We look for the biaxial strain in the (100) plane that brings the mean nearest-neighbour distance of ZrHf2Nb2N5 (I4mm) to 2.240 Å, allowing a deviation of 0.001 Å. Each run uses PBE in VASP 6.6.1. The available settings are -0.8, 0, +0.8 and +1.6 %, and no other values can be run.

At 0 %, the first calculation gives 2.232 Å. The value so far is too low. Since stretching a crystal usually moves its atoms apart, the next setting to try is +0.8 %, which gives 2.240 Å. Since this value lies within the tolerance, no further run is needed.